This section searches 14 crystals of three elements for one with an elastic constant C33 of 87 GPa within 10 GPa. Each candidate's elastic constant C33 is calculated in turn with SevenNet-0, using SevenNet 0.13.0. The candidates and their volume per atom, as obtained in earlier calculations, are tabulated below.

| candidate | volume per atom (Å³) |
|---|---|
| Ti2Si3C5 (P3m1) | 11.441 |
| CdSnS3 (R32) | 22.892 |
| NbCo6Mo (P-6m2) | 11.850 |
| LuYO3 (R-3c) | 14.134 |
| Fe3CoNi2 (P4/mmm) | 11.282 |
| KLiS2 (P6_3/mmc) | 24.086 |
| La2CuS4 (I4/mmm) | 21.864 |
| LiGaS2 (R3m) | 20.730 |
| Cd3Se2S (I-4m2) | 28.680 |
| CoRe2B2 (P4/mbm) | 10.191 |
| Zr2AlC (P6_3/mmc) | 17.592 |
| Li6In5Sn (P3m1) | 20.914 |
| NbMoSi4 (P4/mmm) | 14.315 |
| Sr2NF (R-3m) | 19.368 |

The choice is guided by earlier results for crystals of three elements, in which a larger volume per atom usually accompanies a lower elastic constant C33.

A first calculation, for Li6In5Sn, returns 48 GPa.

Since the result is below the target, Sr2NF is chosen next for its smaller volume per atom of 19.368 Å³. Its result is 91 GPa.

This meets the target of 87 GPa to within tolerance, and the search among the crystals ends.